At which pressure does the minimum direct gap of LaFeO3 (R-3c) come to 0.69 eV, within 0.01 eV? Calculations with PBE, performed in CP2K, are used to answer this. The geometries were taken from an earlier relaxation with PBEsol. Calculations are available only at the following settings: 0, 2, 4 and 6 GPa.

At 0 GPa, the initial run gives 0.80 eV. With the first run at the limit of the range giving too high a value, the remaining settings all lie on one side of it. Of these, 2 GPa is taken next. The result is 0.77 eV.

From a straight line through the previous two points, the target should be reached at roughly 7.3 GPa. The next run, at 6 GPa, gives 0.70 eV. The result agrees with the target of 0.69 eV within the tolerance, so no further runs are needed.